We sought, among 14 crystals that contain gallium, a crystal with a minimum direct gap of 0.7 eV, within 0.1 eV. The minimum direct gap was calculated for one candidate at a time with LAK in VASP. The structures employed here were taken from earlier relaxations performed with r2SCAN.

The mean atomic mass of each candidate is already known and is listed below.

| candidate | mean atomic mass (u) |
|---|---|
| Ga5InSbAs5 (P3m1) | 80 |
| Al2GaSbAs2 (I-4m2) | 66 |
| Ga2In3As3P2 (R3m) | 77 |
| GaInAsP (Cm) | 73 |
| GaInAsN (Pmc2_1) | 68 |
| Ga4As2PN (I-4) | 59 |
| Al5GaN6 (Amm2) | 24 |
| GaAlN2 (Cm) | 31 |
| Al2GaAs2P (I-4m2) | 51 |
| AlGaInN3 (P6_3mc) | 42 |
| GaAs (zinc blende) | 72 |
| Ga2CdO4 (spinel) | 45 |
| Sc3Al2GaN6 (Amm2) | 29 |
| AlGaCdTe4 (I-4) | 103 |

Previous results for crystals that contain gallium show a general tendency for the minimum direct gap to be smaller when the mean atomic mass is higher, and candidates were chosen with this in mind.

The first candidate is Sc3Al2GaN6, for which the minimum direct gap comes out at 2.5 eV. This is too high, so a crystal with a higher mean atomic mass was chosen next: Al2GaSbAs2, with a mean atomic mass of 66 u. It gives 1.7 eV. The value lies above the target. The next candidate, Ga5InSbAs5, has a higher mean atomic mass of 80 u and yields 0.4 eV. A linear estimate from the two most recent results places the target near a mean atomic mass of 77 u. The nearest remaining candidate is Ga2In3As3P2, with 77 u, which yields 0.7 eV. This crystal is therefore the one sought, and the search ends here.